## Data on GaBAs2 (R3m): volume per atom versus biaxial strain in the (0001) plane

Calculations with PBEsol in GPAW were used to determine at which biaxial strain in the (0001) plane the volume per atom of GaBAs2 (R3m) comes to 19.0 Å³, within 0.1 Å³. Runs are available at -1.5, 0, +1.5 and +3 % and at no other settings, which means the setting in question can only be one of these.

At 0 %, the first value obtained is 18.2 Å³. It is known that stretching a crystal usually gives it more volume. With the current value too low, this pointed the search toward +1.5 %, and the run there gave 18.6 Å³. A linear estimate from the last two results places the target near +3.0 %. The closest setting available is +3 %, where the value is 19.0 Å³. That is close enough to 19.0 Å³ to fall within the tolerance, and no further runs were needed.